Finding the thickness of a film with (110) faces that gives AlN (zinc blende) a chosen electron affinity

The question is which thickness of a film with (110) faces gives AlN (zinc blende) an electron affinity of 3.14 eV, with a tolerance of 0.01 eV. Runs with PBEsol in GPAW settle it. We can run the calculation only at 6.2, 7.7, 9.3 and 10.8 Å.

We begin at 10.8 Å and obtain 3.09 eV. With the first run at the outermost setting and its value too low, all remaining settings lie on a single side. The calculation therefore continues with 7.7 Å, which yields 3.23 eV. Since the target falls between the values at 7.7 Å and 10.8 Å, the next run goes to 9.3 Å, which lies between them. We obtain 3.14 eV. With this value inside the tolerance, the search stops. It takes three runs in all.